For BN (zinc blende), the minimum direct gap should come to 2.990 eV, within 0.010 eV. Calculations with PBEsol in Quantum ESPRESSO determine the thickness of a film with (110) faces needed. Calculations are available only at the following settings: 5.1, 7.6, 10.2 and 12.7 Å.

At 10.2 Å, the result is 2.951 eV. The value is below the target, but the direction is not yet known, so we try 7.6 Å. This gives 2.987 eV. The search is complete, since the result now meets the target of 2.990 eV within the tolerance. It used two runs.